On the pressure required for a chosen band gap in CsLuC2O6 (C2/c)

For CsLuC2O6 (C2/c), we seek the pressure that yields a band gap of 6.749 eV to within 0.010 eV, by means of HSE06@PBE calculations in GPAW. Structural relaxation was carried out beforehand at the PBEsol level. Runs are available exclusively at 0, 5, 10 and 20 GPa, and no intermediate settings were examined.

The first calculation, at 0 GPa, gives 6.547 eV. Because the first run, performed at the limiting setting, fell short of the target, the search is confined to one side, and 10 GPa is evaluated next, yielding 6.722 eV.

The direction of the last step was correct but its size too small. Continuing to 20 GPa gives 6.751 eV. The target is reproduced within the tolerance, and the search terminates at this point. Interpolating between the calculated points, the target of 6.749 eV itself would be attained at about 19.31 GPa.